Target: minimum direct gap of 1.7 eV ± 0.1 eV among 13 crystals of three elements. Candidates are calculated one by one with r2SCAN+D3(BJ) in GPAW. Known mean atomic mass of each candidate:

| candidate | mean atomic mass (u) |
|---|---|
| ZrTiCl8 (P2) | 42 |
| Ga2CS (R3m) | 46 |
| W4Se5S3 (Pm) | 102 |
| Al8Se7S (Pm) | 50 |
| ZnIn2S4 (P6_3mc) | 60 |
| ZrIN (Pmmn) | 77 |
| ZrTeSe (P6_3mc) | 99 |
| GaCuCl4 (P2/m) | 46 |
| GaInTe2 (P3m1) | 110 |
| Sn5Se7S3 (P3m1) | 83 |
| CaH2O2 (P-3m1) | 15 |
| GeSbTe3 (R-3) | 115 |
| GeSnO3 (C2/m) | 48 |

In earlier results for crystals of three elements, mean atomic mass and minimum direct gap mostly move in opposite directions: a higher mean atomic mass goes with a smaller minimum direct gap. The next candidate is chosen on that basis.

Starting with GeSbTe3: 0.4 eV. Too low. Sn5Se7S3, whose mean atomic mass is 83 u, is lower in mean atomic mass and gives 1.3 eV. A linear estimate puts the target at a mean atomic mass of about 69 u. ZrIN comes nearest with 77 u and yields 1.7 eV. The result is close enough to 1.7 eV, and the search ends with this crystal.